I wanted to find the biaxial strain in the (001) plane at which ZnS (zinc blende) had a band gap of 3.31 eV, to within 0.01 eV, and ran HSE06@PBE calculations in GPAW 26.7.0 to find it. All structures had been relaxed with PBEsol first, and the calculations here were done on those. The calculations could only be run at -1.2, 0, +1.2 and +2.4 %.

The starting point was 0 %, and the run there gave 3.42 eV. The value was above the target, but a single run gave no direction, so I tried +1.2 % as well. That gave 3.31 eV. With that run inside the tolerance, the search was complete after two runs.